### Reaching a target density in ZnAlGaS4 (I-4) by varying the biaxial strain in the (001) plane

The task is to find the biaxial strain in the (001) plane that brings the density of ZnAlGaS4 (I-4) to 3.23 g/cm³, within 0.01 g/cm³. Each run is an r2SCAN calculation in VASP. Only the settings -2.4, -1.2, 0, +1.2 and +2.4 % are open to us.

At +1.2 %, the first run yields 3.26 g/cm³.

At this point the value is too high. A known fact helps here: stretching a crystal usually lowers its density. It points the search toward +2.4 %. The value for +2.4 % is 3.23 g/cm³.

This falls within the tolerance. No further runs are needed.